This search goes through 9 crystals of four elements one at a time, calculating the minimum direct gap with r2SCAN in the unnamed code, until one reaches 4.6 eV within 0.1 eV. For each candidate, the volume per atom from earlier calculations is as follows:

```
candidate,structure,volume per atom (Å³)
KTi2BiO6,P4/mmm,11.824
ZrZnCu2Se4,I-4,23.096
Cs2CuAuO2,C2/m,28.165
Al3Ga2AsP4,R3m,20.900
In2Ag2TeSe3,C2,29.496
La2Al3BiO9,P-3m1,10.780
Cs2PtH3F3,Fmm2,19.448
BaCaHf2O6,I4mm,14.257
KLaHf2O6,I-42m,13.633
```

For crystals of four elements, earlier results show that a larger volume per atom mostly goes with a smaller minimum direct gap. The choice of candidate follows this.

Starting with Cs2PtH3F3, we obtain 3.3 eV. Below the target, hence a smaller volume per atom: KLaHf2O6, with 13.633 Å³, gives 4.6 eV. This crystal matches the target of 4.6 eV, and the search stops.